Search among crystals of four elements for a target bulk modulus

Among 11 crystals of four elements, one with a bulk modulus of 130.50 GPa is sought. The tolerance is 6.00 GPa. Calculations use GFN1-xTB in tblite and cover one candidate per run.

Input data: the volume per atom of each candidate, from earlier calculations.

| candidate | structure | volume per atom (Å³) |
|---|---|---|
| Ti2VCN2 | C2/m | 8.7 |
| AlGaInP3 | Imm2 | 23.1 |
| Ga5InAs3P3 | P31m | 23.4 |
| Al3GaInP5 | Imm2 | 22.5 |
| AlGa3SbP3 | P3m1 | 23.4 |
| Al4GaInAs6 | C222 | 22.6 |
| Al4SbAsP2 | Pmm2 | 22.2 |
| Al6GaBP8 | P1 | 20.3 |
| YAl2Ga5O12 | R3 | 10.5 |
| HfTi3CN3 | P4mm | 9.7 |
| AlGaInP3 | P3m1 | 23.2 |

Guide for the search: earlier results for crystals of four elements. In these, the bulk modulus is mostly lower where the volume per atom is larger. The first candidate is Al4SbAsP2. Its bulk modulus comes out as 69.05 GPa. The result falls short. The search moves to a smaller volume per atom. The candidate is YAl2Ga5O12, at 10.5 Å³. The result is 126.79 GPa. The tolerance is met. This crystal is the result of the search.